Our task is to find the pressure at which Zr2NO (R-3m) has a lattice parameter a of 3.2422 Å, within 0.0020 Å. We shall do this by running SevenNet-l3i5 calculations in SevenNet 0.13.0. We are limited to a fixed set of settings here, namely 0, 2.5, 5, 7.5 and 10 GPa, so no other values can be chosen.

Our first calculation is at 0 GPa. The result is 3.2640 Å. At the moment the value is too high. It helps to recall that pressure usually shortens the lattice parameters. Following this, we choose 5 GPa, and the result is 3.2415 Å. That is close enough to the target of 3.2422 Å, and we can stop. If we interpolate between runs, the value would be exactly 3.2422 Å at roughly 4.84 GPa.